Here it is shown how the strain along [0001] under uniaxial stress can be found at which the Fermi velocity of Ru (hcp) equals 6.61 ×10⁵ m/s to within 0.01 ×10⁵ m/s. Each run is a calculation with optB88-vdW in VASP. Calculations can be run only at the following settings: -2, -1, 0, +1 and +2 %.

The search is started at -1 %, where 6.78 ×10⁵ m/s is obtained.

So far the value is too high. One run is not enough to show which way to go, so the calculation is repeated at -2 %, giving 6.81 ×10⁵ m/s.

The last step was in the wrong direction. For this reason the next calculation is made at +1 %, on the other side, and 6.67 ×10⁵ m/s is found.

A straight line through the last two runs reaches the target at about +2.3 %. The nearest setting available is +2 %, where 6.61 ×10⁵ m/s is obtained.

The difference from the target, 6.61 ×10⁵ m/s, is now within the tolerance, so the search can be ended.